Matching a wanted strain normal to the plane in MgZnAl3GaO8 (R3m) by changing the biaxial strain in the (0001) plane

At what biaxial strain in the (0001) plane does MgZnAl3GaO8 (R3m) reach a strain normal to the plane of 0.9 %, to within 0.1 %? I run PBEsol calculations in VASP to answer that. The available runs cover -1.6, -0.8, +0.8 and +1.6 %, with nothing in between.

My first run is at +0.8 %. It gives -0.5 %.

At this point the result is too low, and a crystal that is stretched in a plane usually gets thinner across it. That points to -1.6 %, and the run there gives 0.9 %. This lies within the tolerance, so I stop the search.